## Crystals that contain calcium screened for a wanted formation energy

Which of 9 crystals that contain calcium has a formation energy of -0.78 eV/atom, within 0.08 eV/atom? We calculated the formation energy with PBE in GPAW 26.7.0, one candidate at a time.

The table below lists the volume per atom of each candidate from earlier calculations.

```
candidate                  volume per atom (Å³)
BaCaYNbO6 (F-43m)                         14.87
CaSnO3 (R-3)                              13.79
CaSiO3 (cubic perovskite)                  9.47
CaSc2CO2 (I4/mmm)                         15.18
Ca2N (R-3m)                               24.16
CaMgCuS3 (P-62m)                          21.10
CaZn2Ga2 (P4/nmm)                         19.58
Ca2ZrVS6 (P-3m1)                          22.67
CaVS3 (P4mm)                              22.77
```

Among crystals that contain calcium, a larger volume per atom mostly goes with a higher formation energy, according to earlier results. This trend guided the search.

The first candidate is CaMgCuS3. Its formation energy is -1.05 eV/atom.

The value is too low. The next candidate, Ca2ZrVS6, has a larger volume per atom of 22.67 Å³ and gives -1.35 eV/atom.

The result for Ca2ZrVS6 runs against the expected trend. So the volume per atom does not fully determine the outcome. To raise the result, we chose Ca2N, whose volume per atom is larger (24.16 Å³). This gives -0.73 eV/atom.

This crystal meets the target of -0.78 eV/atom, and the search ends.